The task is to tune the biaxial strain in the (100) plane for MgHfTiO5 (Amm2) until its volume per atom is 12.31 Å³, give or take 0.02 Å³. Each run is a SevenNet-0 calculation in SevenNet 0.13.0. The available settings are -3, -2, -1 and 0 %. No other values can be run.

The search begins at 0 %, where the value is 12.62 Å³.
The value so far is too high. Since stretching a crystal usually gives it more volume, the next setting is -1 %. It gives 12.46 Å³.
Draw a straight line through the last two points. It hits the target near -1.9 %. The next run is at -2 % and gives 12.32 Å³.
The tolerance is met, and no further run is needed.